**Adjusting the biaxial strain in the (0001) plane to set the transverse speed of sound of ScAlN2 (P3m1)**

The target is a transverse speed of sound of 3.407 km/s for ScAlN2 (P3m1), with a tolerance of 0.040 km/s. We vary the biaxial strain in the (0001) plane and calculate each setting with PBEsol in Quantum ESPRESSO. We can run the calculation at 0, +0.8, +1.6 and +2.4 %, and at no other setting.

The search begins at 0 %, with a result of 4.287 km/s. Because the first run already sat at the end of the range and came out too high, every remaining setting lies on one side of it. We therefore continued with +0.8 % and obtained 4.171 km/s. Still short of the target, though the direction is right. A run at +1.6 % gives 3.927 km/s. The result moved toward the target without reaching it. Going further, to +2.4 %, gives 3.396 km/s. That is close enough to the target of 3.407 km/s, and the search stops after four runs. If we interpolate between the runs, the setting for exactly 3.407 km/s comes out at about +2.383 %.